Out of 12 crystals that contain zirconium, we want the one with a Young's modulus of 371 GPa within 10 GPa. The Young's modulus comes from PET-OMAD-S calculations in UPET, done candidate by candidate.

Before starting, it helps to have the mean nearest-neighbour distance of each candidate at hand. These values come from earlier calculations:

```
candidate    structure  mean nearest-neighbour distance (Å)
ScZrN2          P4/mmm                                2.246
ZrHfSi2         Pmn2_1                                2.578
ZrSnO4          P2_1/c                                2.068
ZrS          rock salt                                2.582
Zr3Pd5          P4/mmm                                2.776
ZrHfAl4C5          R3m                                2.080
ZrTa6C7           Immm                                2.220
ZrNiRuSi2        I-4m2                                2.433
ZrTiMo4N6        P-3m1                                2.151
Zr2WMoN4            Cm                                2.189
ZrTi3Si2Ge2         Pm                                2.541
ZrHf2TiN4           Cm                                2.195
```

For crystals that contain zirconium, earlier results show a Young's modulus that is mostly lower where the mean nearest-neighbour distance is larger. We let this guide which candidate to try.

First up is ScZrN2, with a result of 404 GPa. Too high. The next candidate is ZrTi3Si2Ge2, with a larger mean nearest-neighbour distance of 2.541 Å, and it gives 205 GPa. Since we fell short, we look for a smaller mean nearest-neighbour distance. ZrNiRuSi2, at 2.433 Å, gives 223 GPa. This search ended without a match. Going by the results so far and the rule that guided the search, the crystal we want should have a mean nearest-neighbour distance between 2.246 Å and 2.433 Å, but none of the candidates we have not yet tried falls in that range. The closest we came was ScZrN2, at 404 GPa.